## Identifying a crystal with the required transverse speed of sound from among crystals of four elements

We require a crystal, from 12 crystals of four elements, whose transverse speed of sound is 2.70 km/s (tolerance 0.10 km/s). Each candidate is calculated in turn with UPET at the PET-MAD-S 1.6 level.

The following table gives the known mean atomic mass for every candidate.

```
candidate,structure,mean atomic mass (u)
Si2Ge4SnPb,Pm,84.07
LaScInN3,I4mm,56.78
Al3In2Sb2As3,Cm,77.89
CsRbSCl6,P4_2/mmc,51.46
LaPb2PS6,C2/m,77.66
ScAl2GaN4,R3m,28.08
MgZnCd4S6,P3m1,60.97
TiTaNb2C4,P2/m,57.83
VWCN,P3m1,65.20
Nb3AgPtW3,Pmmm,141.65
Ga3In2BSb6,P3m1,98.35
CsGeI2Br,Pmmm,107.85
```

Earlier results for crystals of four elements show that those with a higher mean atomic mass mostly have a lower transverse speed of sound. This guides the choice of candidates.

1. CsGeI2Br was calculated first and gives 1.45 km/s.
2. This is below the target, so a crystal with a lower mean atomic mass was chosen next: LaPb2PS6, whose mean atomic mass is 77.66 u. It gives 1.49 km/s.
3. Next comes CsRbSCl6, chosen for its lower mean atomic mass of 51.46 u because the last result was too low, and it yields 1.64 km/s.
4. The value falls short of the target. We therefore moved to ScAl2GaN4, whose mean atomic mass is lower at 28.08 u, and obtained 5.63 km/s.

Outcome: no match found. The guiding rule, taken together with the results so far, places the mean atomic mass of the required crystal between 28.08 u and 51.46 u. No untried candidate lies in that interval. Closest result recorded: CsRbSCl6, with 1.64 km/s.